**Screening of crystals that contain zinc for a target minimum direct gap**

Of 14 crystals that contain zinc, one is sought whose minimum direct gap comes to 2.6 eV, within 0.1 eV. Each candidate is calculated in turn with HSE06@PBE in GPAW. All structures come from an earlier relaxation with LDA. The table lists the known mean atomic mass of every candidate.

```
candidate           mean atomic mass (u)
Zn4Si3GeAs8 (P-4)                     64
MgZnF4 (Cmmm)                         28
Zn2CdHg2Te5 (Cm)                     128
Cs2ZnS2 (Ibam)                        79
Zn3SeS2 (Imm2)                        57
Zn2SeS (P3m1)                         60
Zn4CdSnO6 (R3)                        49
Zn4SeS3 (P3m1)                        55
ZnAlInS4 (I-4)                        48
Zn8Te2Se3S3 (P3m1)                    69
Zn2HgSeS2 (Cm)                        79
ZnIn2S4 (spinel)                      60
ZnCd3Se4 (Cm)                         90
ZnCdTeSe (Pmm2)                       96
```

The search is guided by a trend seen in earlier results for crystals that contain zinc: where the mean atomic mass is higher, the minimum direct gap is mostly smaller.

Starting with ZnCdTeSe, the result is 1.5 eV.

The result is too low. A crystal with a lower mean atomic mass follows, Zn2HgSeS2 at 79 u, and gives 1.9 eV.

Drawing a straight line through the last two results gives a mean atomic mass of about 49 u. Zn4CdSnO6, with 49 u, lies nearest and yields 2.7 eV.

The result lies within the tolerance, so this crystal is the one sought. The search took three runs.